Target: a volume per atom of 21.731 Å³ for TiPb2S6 (P-3m1), within 0.040 Å³. The setting varied is biaxial strain in the (0001) plane, and the volume per atom is calculated with PBE+D3(BJ) using VASP. Runs are available only at -1.5, -0.75, 0, +0.75 and +1.5 %.

Run 1 was made at 0 % and gave 21.954 Å³.

Current result: too high. It is known that stretching a crystal usually gives it more volume. That points to -1.5 %, which gives 21.618 Å³.

Drawing a straight line through the last two results puts the target near -1.00 %. At -0.75 %, the nearest setting available, the result is 21.800 Å³.

Result of the search: no setting found. The target, 21.731 Å³, falls between the values for the neighbouring settings -1.5 % and -0.75 %, and neither is close enough. -0.75 % is nearer, at 21.800 Å³. Interpolating linearly, the target would be reached at about -1.03 %.